Calculations with PBE, performed in GPAW, are used to determine the strain along [001] under uniaxial stress at which Al3InSb4 (Amm2) attains a volume per atom of 31.539 Å³, within 0.020 Å³. The admissible settings for a run are limited to -1, 0, +1 and +2 %.

The first run, at 0 %, gives 31.422 Å³. At this stage the result was too low. It is known that stretching a crystal usually gives it more volume. Accordingly, the search moved to +1 %, where the calculated value was 31.535 Å³. This satisfies the tolerance. In total the search comprised two runs.